The aim was to find which of 13 crystals that contain phosphorus had a mean nearest-neighbour distance of 2.4766 Å, within 0.0300 Å. The mean nearest-neighbour distance was calculated for one candidate at a time with WC in GPAW 26.7.0. The table below gives the known mean atomic mass of each candidate.

```
candidate,structure,mean atomic mass (u)
AlBP2,P3m1,24.9
ScP2,P6/mmm,35.6
ScPO4,Cmmm,23.3
Al4GaP5,Imm2,33.3
Ga2AsP,R3m,61.3
AlP,P6_3/mmc,29.0
Ga2SbP,P4/mmm,73.0
AlGaB2P4,P-42m,30.3
Al3SbP2,I-4m2,44.1
Ga6AsP5,P3m1,54.0
Sr2Au2AsP,P-6m2,112.5
In4AsP3,Amm2,78.4
Ga3AsP2,P3m1,57.7
```

Candidates were chosen using a trend seen in earlier results for crystals that contain phosphorus, where a higher mean atomic mass mostly came with a larger mean nearest-neighbour distance.

The first calculation, for ScP2, gave a mean nearest-neighbour distance of 2.5256 Å. This was too high, so a crystal with a lower mean atomic mass came next: AlGaB2P4, with a mean atomic mass of 30.3 u. It gave 2.1108 Å. To raise the value, a higher mean atomic mass was needed. Al4GaP5, with a mean atomic mass of 33.3 u, came next and gave 2.3686 Å. The search ended without a match. Based on the results obtained and the rule that guided the search, the wanted crystal was expected to have a mean atomic mass between 33.3 u and 35.6 u, but none of the untried candidates fell in that range. The closest result was that of ScP2, at 2.5256 Å.